# A chosen Fermi velocity for NbC (rock salt), reached by varying the biaxial strain in the (001) plane

The target for NbC (rock salt) is a Fermi velocity of 8.40 ×10⁵ m/s, within 0.01 ×10⁵ m/s. The setting to find is the biaxial strain in the (001) plane, and LDA calculations in VASP are used for it. Keep in mind that runs are restricted to -2.4, -1.6, -0.8 and 0 %.

We start at −2.4 % and get 8.47 ×10⁵ m/s. We started at the end of the range, and the result came out too high. That leaves settings on one side only. Next is −1.6 %, which gives 8.39 ×10⁵ m/s. With 8.39 ×10⁵ m/s at −1.6 %, the target is met after two runs.